Which of 11 crystals of space group Pmn2_1 that contain silicon has a bulk modulus of 106 GPa, within 5 GPa? We calculate the bulk modulus one candidate at a time with PET-MAD-S 1.6 in UPET. For each candidate, the mean nearest-neighbour distance has already been calculated, and these values are collected in the following table.

<table>
<tr><th>candidate</th><th>mean nearest-neighbour distance (Å)</th></tr>
<tr><td>Zr2SiGe</td><td>2.6339</td></tr>
<tr><td>ZrTaSi2</td><td>2.5227</td></tr>
<tr><td>LaNbSi2</td><td>2.6399</td></tr>
<tr><td>TaIrSi2</td><td>2.5328</td></tr>
<tr><td>ZrTiSi2</td><td>2.5276</td></tr>
<tr><td>ZrHfSiGe</td><td>2.6204</td></tr>
<tr><td>HfIrSi2</td><td>2.5488</td></tr>
<tr><td>Sr2Ca2SiGe</td><td>3.1155</td></tr>
<tr><td>TiPdSi2</td><td>2.5350</td></tr>
<tr><td>K3AuSi3Ge</td><td>2.7569</td></tr>
<tr><td>LaTiSi2</td><td>2.6366</td></tr>
</table>

Earlier results for crystals of space group Pmn2_1 that contain silicon show that those with a larger mean nearest-neighbour distance mostly have a lower bulk modulus, and this guided the choice of candidates.

The first candidate is ZrHfSiGe, whose bulk modulus comes out as 128 GPa.

The value exceeds the target, so the next candidate has a larger mean nearest-neighbour distance. This is LaNbSi2, with 2.6399 Å, and it gives 103 GPa.

This is the crystal that was sought, and the search ends here.